This section describes a search for the strain along [100] under uniaxial stress at which the calculated uniaxial stress of TaNbCN (Pm) equals −4.29 GPa within 0.40 GPa. All runs used PBE as implemented in CP2K. Runs are available at -3, -1.5, +1.5 and +3 % and at no other settings.

We began at +3 %, which yields 2.84 GPa. The current value is too high. As more stretching needs more tensile stress, the appropriate next setting is −1.5 %, and this yields −1.89 GPa. A straight line through the last two runs reaches the target at about −3.8 %. The nearest available setting is −3 %, which gives −4.32 GPa. With the target of −4.29 GPa now matched within the tolerance, the search ends after three runs.